# Searching crystals of four elements for a given maximum zone-centre phonon frequency without LO shift

Which of 10 crystals of four elements has a maximum zone-centre phonon frequency without LO shift of 156 cm⁻¹, within 20 cm⁻¹? This is answered by calculating the maximum zone-centre phonon frequency without LO shift of one candidate at a time, with MACE-MPA-0 in MACE. Each candidate's mean atomic mass was available from the start and is listed below.

```
candidate           mean atomic mass (u)
TiSn3Se2S6 (Cm)                     62.9
HfTa2SiC2 (P-3m1)                   98.7
CuAgPdSn (F-43m)                    99.1
ScNbSn2O6 (P4/mmm)                  47.1
Ba2CaHf3O9 (Amm2)                   66.3
ScAlBi2O6 (Imm2)                    58.6
Sr4ScNbSe8 (C2/m)                   80.0
ZrSnPb2O6 (Cm)                      72.0
Na2LaLuS4 (C2/m)                    61.0
Zn2GaPN4 (I-4)                      35.9
```

Among crystals of four elements, earlier results suggest that the maximum zone-centre phonon frequency without LO shift mostly falls as the mean atomic mass rises. The search uses this to choose the next candidate. The search begins with ScNbSn2O6, which gives 696 cm⁻¹. The last result is too high, so a crystal with a higher mean atomic mass is next: HfTa2SiC2, whose mean atomic mass is 98.7 u. It gives 531 cm⁻¹. To bring the result down, the search picks a crystal with a higher mean atomic mass: CuAgPdSn (99.1 u). It gives 152 cm⁻¹. It matches the target of 156 cm⁻¹, so the search ends here.